# Adjusting the share of Nb replaced by Ta to reach a required density of HfTi2Nb3N6 (Pmm2)

The aim is to find the share of Nb replaced by Ta that brings the density of HfTi2Nb3N6 (Pmm2) to 10.68 g/cm³, with a tolerance of 0.20 g/cm³. Runs were done with r2SCAN in the unnamed code. Only a fixed set of settings can be used for the runs, namely 0, 33.3, 66.7 and 100 %.

A first calculation was made at 0 %, giving 8.37 g/cm³. The first run was made at an extreme of the available settings, and its result was too low. Only settings on one side therefore remain, so 33.3 % was tried next. This gave 9.54 g/cm³. A linear estimate from the last two runs puts the target at about 66 %. The closest setting available, 66.7 %, was used and gives 10.73 g/cm³. With this, the tolerance is satisfied and the search was stopped.